The question for TiO2 (P2_1/c) is at which thickness of a film with (001) faces its electron affinity reaches 4.92 eV, within 0.02 eV. We answer it with PBE calculations in VASP. We did not relax the structures in this step. That had already been done with PBEsol. The settings available for runs are 4.9, 7.4, 9.9 and 12.3 Å, and only those.

At 9.9 Å, the first result is 4.87 eV. Since the result is too low and a single run gives no direction, we add a run at 4.9 Å, which gives 4.61 eV.

Wrong direction. We turn around and run 12.3 Å, which gives 4.93 eV. The search ends here, since this is within the tolerance. Total: three runs.